Which of 10 crystals of three elements has a volume per atom of 15.44 Å³, within 0.60 Å³? The candidates are calculated one by one with PBE in VASP.

For all candidates, the mean atomic mass is available beforehand. The values are as follows.

| candidate | mean atomic mass (u) |
|---|---|
| LiAgN (P4/nmm) | 42.9 |
| Y2Si3O (P-3m1) | 46.3 |
| SnPb3S4 (Fmm2) | 108.6 |
| Ti2BN (P6/mmm) | 30.1 |
| CaHf3O2 (P6/mmm) | 101.3 |
| Cd4SeS3 (P3m1) | 78.1 |
| PdWSi5 (Cmmm) | 61.5 |
| Pd2PtSe6 (P-3m1) | 98.0 |
| Hf2SiBr (P6/mmm) | 116.2 |
| NbAlF3 (cubic perovskite) | 35.4 |

Earlier results for crystals of three elements show that those with a higher mean atomic mass mostly have a larger volume per atom. This guides the choice of candidates. Starting with LiAgN, the calculation gives a volume per atom of 11.88 Å³. Since the value is too low, a candidate with a higher mean atomic mass follows, namely PdWSi5 with 61.5 u. The calculation gives 14.98 Å³. The result matches the target of 15.44 Å³, so this is the crystal that was looked for.